### Crystals of two elements with a chosen band gap

Target: a band gap of 2.2 eV, within 0.1 eV. Candidates: 14 crystals of two elements. Method: AM05 in ABINIT, one calculation at a time. The geometries come from an earlier relaxation with r2SCAN. Known beforehand: the mean atomic mass of every candidate.

| candidate | mean atomic mass (u) |
|---|---|
| NaI (rock salt) | 74.95 |
| NbW (Cmme) | 138.37 |
| GeSn (NiAs type) | 95.67 |
| GeC (R3m) | 42.32 |
| KS (P-62m) | 35.58 |
| SnC (P6_3mc) | 65.36 |
| BaO2 (I4/mmm) | 56.44 |
| CaO2 (I4/mmm) | 24.03 |
| TiO2 (Pbca) | 26.62 |
| RuAs (NiAs type) | 88.00 |
| SrO2 (I4/mmm) | 39.87 |
| TiRh (P4/mmm) | 75.39 |
| GeSn (wurtzite) | 95.67 |
| Pt5Se4 (P2_1/c) | 143.48 |

Earlier results for crystals of two elements show a trend. Those with a higher mean atomic mass mostly have a smaller band gap. This guides the choice.

The first candidate is GeSn (wurtzite). Its band gap comes out at 0.0 eV. The value falls short. The choice moves to a lower mean atomic mass: KS, at 35.58 u. It gives 1.5 eV. Since the result is too low, the next candidate has a lower mean atomic mass. This is CaO2, with 24.03 u. Its result: 2.8 eV. Draw a straight line through the last two results. The target falls at a mean atomic mass of roughly 29.36 u. Next: TiO2, with 26.62 u. It gives 2.3 eV. This crystal matches the target 2.2 eV. The search stops after four runs.